To find a crystal among 15 crystals of three elements whose volume per atom is 14.293 Å³, within 0.800 Å³, we run PBEsol calculations in VASP for one candidate at a time. The candidates and their known mean atomic mass are these:

| candidate | mean atomic mass (u) |
|---|---|
| TiSi2O6 (C2) | 22.2 |
| Li3SbTe4 (Pm-3m) | 81.6 |
| ZrAlNi (P-62m) | 59.0 |
| Ga2PN (R3m) | 46.1 |
| Tl2SnSe3 (P-1) | 127.4 |
| Zn2SnO3 (C2) | 49.6 |
| CsGeI3 (P4/mbm) | 117.2 |
| PdPtTe4 (C2/m) | 135.3 |
| NbMoN2 (P-3m1) | 54.2 |
| LiAl2Ru (Heusler) | 40.5 |
| Sc3GaN4 (P-6m2) | 32.6 |
| SrCa2Te3 (Immm) | 91.8 |
| TaSn2B (P3m1) | 107.3 |
| Zn2TeSe (Pmc2_1) | 84.3 |
| Hf2AlPt (Pmmm) | 144.8 |

In earlier results for crystals of three elements, the mean atomic mass and the volume per atom mostly rise together, those with a higher mean atomic mass having a larger volume per atom. We follow this trend in choosing. For Zn2TeSe, the first candidate, the result is 25.090 Å³. Since the result is too high, we move to Sc3GaN4, whose mean atomic mass of 32.6 u is lower. Its result is 12.672 Å³. Following a straight line through the previous two results leads to a mean atomic mass of about 39.3 u, so the next candidate is LiAl2Ru, at 40.5 u. It gives 13.361 Å³. From a linear estimate based on the last two candidates, a mean atomic mass of about 51.2 u should meet the target. The nearest remaining crystal is Zn2SnO3, with 49.6 u, and its result is 13.798 Å³. That settles the search: this crystal is the one that was looked for.